Among 17 crystals that contain tantalum, one with a formation energy of −0.446 eV/atom, within 0.030 eV/atom, is sought. Each candidate gets its own PET-OMat-S calculation in UPET. Each candidate and its mean nearest-neighbour distance, computed earlier:

```
candidate    structure  mean nearest-neighbour distance (Å)
HfTa2Si6          C222                               2.5959
Ta2VC3            C2/m                               2.1666
TaNbW2           F-43m                               2.8092
TaVCN              R3m                               2.1174
Ta2NbC3           Cmmm                               2.2341
Ta3Al2Mo3C4       P3m1                               2.2626
Ti2TaRuSi4        Pmmm                               2.5275
HfTaSi3Ge           Cm                               2.5751
TaW2MoN4          Amm2                               2.1990
Ta8Nb2C5          C2/m                               2.1923
TiTa3Si4         Pm-3m                               2.5703
TiTaW             P3m1                               2.7414
TaVMoP3           P3m1                               2.4470
TaCo2         P6_3/mmc                               2.4963
Ta2NbCr3C6        Pmmm                               2.1657
TaAgIr2        Heusler                               2.7503
TiTaPtRu          Pmmm                               2.7441
```

In crystals that contain tantalum, mean nearest-neighbour distance is a useful guide, since earlier results mostly pair a larger mean nearest-neighbour distance with a higher formation energy. A first calculation for TaAgIr2 gives −0.169 eV/atom. That is too high, so the next candidate should have a smaller mean nearest-neighbour distance: Ti2TaRuSi4, with 2.5275 Å, which gives −0.392 eV/atom. Linear estimate from the last two results: a mean nearest-neighbour distance of about 2.4735 Å. Next is TaCo2 (2.4963 Å), the closest left, with −0.222 eV/atom. The result for TaCo2 moved away from the target, against the rule of thumb, so the mean nearest-neighbour distance is not all that counts. The search goes on. Since the value is too high, Ta3Al2Mo3C4 is tried next for its smaller mean nearest-neighbour distance of 2.2626 Å. It gives −0.416 eV/atom. That matches the target of −0.446 eV/atom within the tolerance. Search done after four runs.